I searched for the strain along [010] under uniaxial stress at which the calculated volume per atom of NiPtSi2 (Pmc2_1) equals 13.192 Å³ within 0.008 Å³. All runs used PBEsol in Quantum ESPRESSO 7.5. Only a fixed set of settings could be run, namely -3.6, -2.4, -1.2 and 0 %.

The starting point was 0 %, where the value came out as 13.299 Å³.
It is known that stretching a crystal usually gives it more volume. Because the current value was too high, this pointed to -1.2 % as the next setting, and the run there gave 13.243 Å³.
A linear estimate from the last two results puts the target near -2.3 %. I used the closest available setting, -2.4 %, which gave 13.196 Å³.
The result meets the target of 13.192 Å³ within the tolerance, which ended the search after three runs.

The complete sequence of runs is given below.

```
strain (%),volume per atom (Å³)
0,13.299
-1.2,13.243
-2.4,13.196
```